# Ga2BiSb (I-42d): adjusting share of Ga replaced by Al to reach a target density

At which share of Ga replaced by Al does the density of Ga2BiSb (I-42d) reach 6.08 g/cm³, within 0.06 g/cm³? We answer this with PET-OMat-S+D3(BJ) calculations in UPET. We can only run the calculations at 0, 25, 50, 75 and 100 %.

We start at 75 % and get 5.51 g/cm³.

Too low so far. To learn which way to move, we add a run at 100 %, which gives 5.22 g/cm³.

Following a straight line through the two latest results, the target should lie near 26 %. The run at 25 %, the nearest setting, gives 6.11 g/cm³.

That result is close enough to the target of 6.08 g/cm³, and we stop after three runs.

For reference, here are all the runs from this search, in the order they were carried out:

| share replaced (%) | density (g/cm³) |
|---|---|
| 75 | 5.51 |
| 100 | 5.22 |
| 25 | 6.11 |